This memo records a search among 14 crystals that contain molybdenum for a density of 8.03 g/cm³ within 0.20 g/cm³, calculating one candidate at a time with r2SCAN-L in VASP. The table below gives the mean atomic mass of every candidate, which is known beforehand.

```
candidate  structure  mean atomic mass (u)
Ta2WMoN4        P3m1                 87.21
MoAs        P6_3/mmc                 85.44
MoSi2           Cmcm                 50.71
TiMo3N4        P-6m2                 48.97
AlCu2Mo3      P4/mmm                 73.65
HfMo2N          Cmmm                 96.10
MoC         P6_3/mmc                 53.98
MoN         P6_3/mmc                 54.98
Ta2NbMo3      P4/mmm                123.78
HfMoN2          P312                 75.61
TiTa2Mo3      P4/mmm                116.27
W3Mo2C5        P-6m2                 80.35
AlWMo2      P4_2/mmc                100.68
WMoSiGe3        Amm2                 87.63
```

Earlier results for crystals that contain molybdenum show that a higher mean atomic mass mostly goes with a higher density. This guides the choice among crystals that contain molybdenum.

Starting with TiTa2Mo3, the calculated density is 11.68 g/cm³. The last value is too high. Moving to a lower mean atomic mass, the next candidate is HfMoN2, with 75.61 u. It gives 11.44 g/cm³. To bring the value down, a crystal with a lower mean atomic mass is taken: TiMo3N4, at 48.97 u. Its result is 8.12 g/cm³. This crystal satisfies the requirement, so no further candidates are checked. Total: three runs.